There are 11 films with (010) faces that contain sulfur to choose from, and the goal is an ionisation energy of 4.955 eV within 0.060 eV. Candidates are calculated in turn with LDA in SIESTA. These runs start from structures that had already been relaxed with PBEsol. For each candidate, the band gap from earlier calculations is as follows.

| candidate | crystal structure | film | band gap (eV) |
|---|---|---|---|
| NaLiS2(010) | C2/m | 6.9 Å | 0.75 |
| Na2SO4(010) | Fddd | 7.3 Å | 4.23 |
| Hg4TeSeS2(010) | Cm | 6.5 Å | 1.14 |
| Zn2SeS(010) | Cm | 7.8 Å | 2.64 |
| Mg2SeS(010) | Pmmn | 21.3 Å | 1.75 |
| Li2ScBiS4(010) | C2/m | 3.8 Å | 2.71 |
| ZnCd3Se2S2(010) | Cm | 8.3 Å | 1.94 |
| Ge3TeSeS(010) | Cm | 7.9 Å | 0.76 |
| AgBi2S3Cl(010) | P2_1/m | 7.9 Å | 0.90 |
| Pb5SeS4(010) | Immm | 5.9 Å | 1.37 |
| Cu2SnS3(010) | Cc | 11.4 Å | 0.20 |

In earlier results for films with (010) faces that contain sulfur, the band gap and the ionisation energy mostly rise together. A larger band gap therefore points to a higher ionisation energy, and that guides the choice.

1. I started with Pb5SeS4(010) and got an ionisation energy of 4.599 eV.
2. The result is below the target, so I moved to a crystal with a larger band gap, namely ZnCd3Se2S2(010) at 1.94 eV. It gives 6.096 eV.
3. Linearly, the last two results point to a band gap near 1.51 eV. The next candidate is Mg2SeS(010), whose band gap of 1.75 eV is nearest, and it gives 5.044 eV.

No hit this time. The computed values point to a band gap between 1.37 eV and 1.75 eV for the crystal we are after, and no remaining candidate sits in that range. Mg2SeS(010) came closest with 5.044 eV.